For SnSiO4 (Cmmm), the aim is a band gap of 1.949 eV, within 0.020 eV, and the quantity to be varied is the biaxial strain in the (010) plane. The calculations were carried out at the PBEsol level in VASP. Calculations are, however, available only at 0, +0.5, +1 and +1.5 %, so the answer must be drawn from these settings alone.

The calculation at +1 % returns 1.816 eV.

As the value is below the target and the direction is not yet known, a second point is taken at 0 %, giving 2.071 eV.

A linear estimate from the last two points places the target near +0.48 %, so the next run is at +0.5 %, the closest setting available. It gives 1.938 eV.

The result lies within the tolerance, so no further runs are needed.